Which of 16 crystals of three elements had a minimum direct gap of 1.99 eV, within 0.10 eV? To find out, we calculated the minimum direct gap of one candidate at a time, using TPSS in VASP. As a first step, done beforehand, the crystal structures had been relaxed with r2SCAN+rVV10. To guide the search, we used the mean atomic mass, which was already known for all candidates. The table below gives it.

| candidate | structure | mean atomic mass (u) |
|---|---|---|
| GeBi2Se4 | R3m | 115.21 |
| SiGe4C3 | Pmm2 | 44.33 |
| PbSnS2 | Amm2 | 97.51 |
| AlB2N3 | Cmcm | 15.10 |
| SnAsBr | P3m1 | 91.18 |
| ScB2N3 | Cmcm | 18.10 |
| SnPbSe2 | Amm2 | 120.96 |
| InB2N3 | Cmcm | 29.74 |
| B3PN2 | R32 | 15.24 |
| ScBN2 | Pmm2 | 20.95 |
| B3SbN2 | R32 | 30.37 |
| CrMoO6 | Amm2 | 30.49 |
| MgH2O2 | P-3m1 | 11.66 |
| SnPBr | P3m1 | 76.53 |
| AlBN2 | Pmm2 | 16.45 |
| W2TeSe3 | P3m1 | 122.03 |

Our choice was guided by earlier results for crystals of three elements. In those, a higher mean atomic mass had mostly come with a smaller minimum direct gap.

As the first candidate we took W2TeSe3. The result was 1.06 eV. Too low. We moved to a crystal with a lower mean atomic mass and chose PbSnS2, at 97.51 u. Its result was 0.90 eV. The result for PbSnS2 moved away from the target, against the rule of thumb. So the mean atomic mass was not all that mattered. We continued the search. Since the value was too low, the next candidate needed a lower mean atomic mass. We took SiGe4C3 (44.33 u), which gave 0.54 eV. Here the rule of thumb failed: the result for SiGe4C3 was further from the target than before. Other things besides the mean atomic mass played a part, so we went on. We were below the target. Following the rule of thumb, we tried MgH2O2, whose mean atomic mass of 11.66 u is lower. The result was 4.74 eV. A straight line through the last two results put the target at a mean atomic mass of about 33.05 u. Of the candidates left, CrMoO6 came nearest (30.49 u), and it gave 1.98 eV. Its result fell within the tolerance of the target, and we ended the search after five runs.